The question was which of 12 crystals of space group R3m had a minimum optical phonon frequency of 24.9 cm⁻¹, within 2.0 cm⁻¹. The minimum optical phonon frequency was calculated with PBEsol+D3 in SIESTA 5.4.2, one candidate at a time. The volume per atom of each candidate was known from earlier calculations and is listed in the following table.

```
candidate  volume per atom (Å³)
GaBAs2                   18.110
Mg2Zn3O5                 11.766
AlInAsP                  23.983
AgBiPCl                  22.417
BiSbSe3                  26.828
MgZnSe2                  24.095
ZnSiN2                   10.329
InSe                     28.762
GaInAs2                  25.489
In2BiSb                  35.977
InBiTeSe2                27.333
ZnSnSe2                  25.885
```

Among crystals of space group R3m, a larger volume per atom had mostly gone with a lower minimum optical phonon frequency in earlier results. The choice of candidates followed this trend.

For ZnSnSe2, the first candidate, the minimum optical phonon frequency was 35.9 cm⁻¹. Too high a value led to InSe, whose volume per atom of 28.762 Å³ was larger. The calculation gave 38.5 cm⁻¹. Contrary to the rule of thumb, InSe gave a value further from the target. The volume per atom was thus not the only factor, and the search continued. As the value was above the target, In2BiSb was calculated next, having a larger volume per atom, 35.977 Å³. It gave 25.1 cm⁻¹. With this, the crystal in question had been found, and the search concluded.